Searching crystals of space group Amm2 for a target mean nearest-neighbour distance

This record asks which of 12 crystals of space group Amm2 has a mean nearest-neighbour distance of 2.487 Å, to within 0.040 Å. The mean nearest-neighbour distance is calculated for one candidate at a time with PBEsol in the unnamed code.

The candidates and their previously known mean atomic mass are listed here.

| candidate | mean atomic mass (u) |
|---|---|
| Y3Mg3Ag2Au | 83.6 |
| BaSrRu2O6 | 52.3 |
| Ni5AgAu7Sn3 | 133.5 |
| HfWO5 | 63.2 |
| Ni5AgAu7Sb3 | 134.1 |
| Gd3YCu2O8 | 58.3 |
| La2SiGe | 94.6 |
| BaNb6O16 | 41.3 |
| Lu2AlGaB8 | 44.4 |
| K2TiWO6 | 40.6 |
| Ti3W3Si4 | 80.7 |
| HfTi3CN3 | 47.0 |

Among crystals of space group Amm2, a higher mean atomic mass has mostly gone with a larger mean nearest-neighbour distance in earlier results. The search used this as a guide.

First candidate: Ni5AgAu7Sn3, 2.651 Å.

Too high. Moving to a lower mean atomic mass, the search takes La2SiGe, at 94.6 u, which returns 2.843 Å.

Contrary to the rule of thumb, La2SiGe ended up further from the target. Evidently mean atomic mass is not all that counts. The search goes on. With the result too high, the next choice is HfWO5, which has a lower mean atomic mass (63.2 u). The calculation gives 1.905 Å.

On a linear estimate the target corresponds to a mean atomic mass of about 82.7 u. Among those left, Y3Mg3Ag2Au lies closest with 83.6 u. Its result is 2.866 Å.

Draw a straight line through the last two results. It reaches the target near a mean atomic mass of 75.6 u. The closest remaining candidate is Ti3W3Si4 (80.7 u), and it gives 2.463 Å.

At 2.463 Å, Ti3W3Si4 is close enough to 2.487 Å, which concludes the search after five runs.